# Search among crystals that contain selenium for a crystal with a given longitudinal speed of sound

I want to find, among 14 crystals that contain selenium, one with a longitudinal speed of sound of 3.42 km/s, within 0.08 km/s. I compute the candidates one after another with PET-OMAD-S in UPET 0.3.1.

For each candidate the volume per atom is available from earlier calculations and is listed here.

| candidate | structure | volume per atom (Å³) |
|---|---|---|
| Mg2SeS | R3m | 24.281 |
| Li2In4Bi2Se3S | C2 | 28.788 |
| NaLiSe | half-Heusler | 22.173 |
| Mg2SiGeSe6 | R3 | 21.642 |
| Zn5CdTeSe3S2 | Cm | 23.045 |
| BaCu2Se2 | I4/mmm | 20.670 |
| Ni3Se2 | R32 | 14.492 |
| Pb3TeSe2 | P-3m1 | 30.028 |
| Cd3SnTe2Se2 | C2/m | 25.504 |
| HfCu2HgSeS3 | Cm | 21.244 |
| Cd2SeS | Pmn2_1 | 26.381 |
| Zn4Te2SeS | P3m1 | 24.327 |
| MgZn2CdSeS3 | Cm | 22.114 |
| AlInHgSe4 | I-4 | 27.080 |

Guide for the search: among crystals that contain selenium, earlier results show that a larger volume per atom mostly comes with a lower longitudinal speed of sound.

For the first candidate, Zn5CdTeSe3S2, the result is 4.27 km/s. With the result above the target, I go to a larger volume per atom and calculate AlInHgSe4 (27.080 Å³). It gives 3.04 km/s. Linear estimate from the last two results: the target at a volume per atom near 25.833 Å³. The closest remaining candidate is Cd3SnTe2Se2, with 25.504 Å³, and it yields 3.47 km/s. That matches the target of 3.42 km/s within the tolerance, and I stop after three runs.